The task is to find the biaxial strain in the (0001) plane at which the mean nearest-neighbour distance of InAg (P-3m1) reaches 2.917 Å, within 0.001 Å. r2SCAN calculations in VASP provide the answer. The available runs cover 0, +1, +2 and +3 % and no settings in between.

The search begins at +3 %, which gives 2.897 Å. The first run takes the outermost setting and undershoots the target. With settings available on one side only, +2 % comes next and produces 2.898 Å. That moves toward the target but falls short, so we continue to +1 % and get 2.905 Å. From the last two runs, a linear estimate gives about -0.7 %. The closest setting is 0 %, and it gives 2.917 Å. The result lies within the tolerance, which ends the search after four runs.